At which thickness of a film with (11-20) faces does the mean nearest-neighbour distance of TaN (WC type) reach 2.11 Å, within 0.01 Å? SevenNet-0 calculations in SevenNet 0.13.0 answer this. The entries for this crystal cover 5.9, 7.3, 8.8 and 10.2 Å and no other settings.

The first run, at 7.3 Å, gives 2.13 Å. The value lies above the target, and a probe at 10.2 Å follows to find the direction. It returns 2.15 Å.

The change moved away from the target. A run on the other side, at 5.9 Å, gives 2.11 Å. The run at 5.9 Å gives 2.11 Å, which meets the target of 2.11 Å.

All runs described above are listed below in the order in which they were made.

\begin{tabular}{lr}
\hline
thickness (Å) & mean nearest-neighbour distance (Å) \\
\hline
7.3 & 2.13 \\
10.2 & 2.15 \\
5.9 & 2.11 \\
\hline
\end{tabular}